For Sn3Se2S (P-3m1), the lattice parameter c depends on the pressure. Using MACE-MPA-0 in MACE, we search for the pressure that gives 10.3811 Å, within 0.0100 Å. Consider only 0, 1.5, 3 and 4.5 GPa, since runs at any other setting are not possible here.

We begin at 4.5 GPa and obtain 10.1285 Å. The current result is too low. It is known that pressure usually shortens the lattice parameters. The search therefore moves to 1.5 GPa, which gives 10.2877 Å.

From the last two runs, a linear estimate gives -0.3 GPa. The run at the nearest setting, 0 GPa, yields 10.3810 Å. Since this agrees with the target 10.3811 Å within the tolerance, the search stops here.